The task is to find, among 9 crystals that contain potassium, one whose density is 2.334 g/cm³ to within 0.100 g/cm³. Each candidate is calculated separately with PBEsol in VASP 6.6.1.

We already know the mean atomic mass of each candidate. The values are these:

```
candidate            structure  mean atomic mass (u)
KNa3Te2O6                  P-3                 38.27
RbK2Ta3B2O12              Amm2                 46.01
KIn3Sb2Te2               P-4m2                110.28
CsK3I4                   Pm-3m                 94.73
KLiI2O8                   R-3m                 35.65
K4HCl3                   Pm-3m                 32.97
K2AgI3                   P-3m1                 94.46
KSrH3         cubic perovskite                 25.95
CsKI2                   P4/mmm                106.45
```

Among crystals that contain potassium, a higher mean atomic mass mostly goes with a higher density, according to earlier results. We use this to choose the next candidate.

First, KLiI2O8 is calculated. The result is 3.705 g/cm³. The value exceeds the target, which points to a crystal with a lower mean atomic mass. KSrH3 has 25.95 u, and its calculation gives 2.271 g/cm³. The search is therefore complete after two runs, and this crystal is the answer.